Using SevenNet-0 in SevenNet, we search for the pressure at which the density of Al3Co2Ag (Cm) equals 6.373 g/cm³ within 0.010 g/cm³. At present, runs can be done only at 0, 1.5, 3 and 4.5 GPa.

At 1.5 GPa, the first run gives 6.299 g/cm³.

The value so far is too low. Since pressure raises the density, the next run used 4.5 GPa, which gave 6.430 g/cm³.

By a straight line through the last two points, the target lies near 3.2 GPa. At 3 GPa, the closest available, the result is 6.367 g/cm³.

The result meets the target of 6.373 g/cm³ within tolerance, and the search is complete.